A crystal with a Debye temperature of 793.9 K, within 20.0 K, was sought among 11 crystals of space group P-3m1. The Debye temperature was calculated for one candidate after another with PET-OMat-S in UPET.

Earlier calculations have already provided the mean nearest-neighbour distance of every candidate. These values are listed here:

```json
[
  {"candidate": "Zr2WN3", "mean nearest-neighbour distance (Å)": 2.237},
  {"candidate": "ZrTi5N6", "mean nearest-neighbour distance (Å)": 2.146},
  {"candidate": "Sr3SeS2", "mean nearest-neighbour distance (Å)": 3.060},
  {"candidate": "Sc5TiN6", "mean nearest-neighbour distance (Å)": 2.218},
  {"candidate": "TiAlMoC", "mean nearest-neighbour distance (Å)": 2.279},
  {"candidate": "RuMoN2", "mean nearest-neighbour distance (Å)": 2.155},
  {"candidate": "V7WN8", "mean nearest-neighbour distance (Å)": 2.081},
  {"candidate": "Sc5VN6", "mean nearest-neighbour distance (Å)": 2.212},
  {"candidate": "W3Mo5N8", "mean nearest-neighbour distance (Å)": 2.163},
  {"candidate": "Ti3MoGe2", "mean nearest-neighbour distance (Å)": 2.621},
  {"candidate": "TiCrSe2", "mean nearest-neighbour distance (Å)": 2.609}
]
```

The candidates were chosen with the help of earlier results for crystals of space group P-3m1, in which a larger mean nearest-neighbour distance mostly goes together with a lower Debye temperature. First, TiAlMoC was calculated, with a result of 622.2 K. To bring the result up, V7WN8 was taken next, as its mean nearest-neighbour distance of 2.081 Å is smaller. It gave 888.7 K. A straight line through the last two results puts the target at a mean nearest-neighbour distance of about 2.151 Å. Of the candidates left, RuMoN2 comes nearest (2.155 Å), and it gave 542.6 K. A linear estimate from the last two results places the target at a mean nearest-neighbour distance of about 2.101 Å. The nearest remaining candidate is ZrTi5N6, at 2.146 Å, which gave 785.1 K. With this value the target of 793.9 K is reached within the tolerance, and this crystal was taken as the answer after four runs.